Our target is a volume per atom of 27.38 Å³ for CsO (Immm), within 0.07 Å³. We vary the biaxial strain in the (001) plane and calculate each setting with r2SCAN in VASP. At present the workflow accepts just the settings -1.2, 0, +1.2 and +2.4 %.

The first result is 26.43 Å³, at 0 %.

The result so far is too low. Since stretching a crystal usually gives it more volume, the search moves to +1.2 %, which gives 26.91 Å³.

By a linear estimate, the target lies at about +2.4 %. The run at +2.4 %, the nearest available setting, gives 27.41 Å³.

This is within the tolerance, so the search ends.

For reference, the table below gives each run described so far, in the order of execution.

```
strain (%),volume per atom (Å³)
0,26.43
1.2,26.91
2.4,27.41
```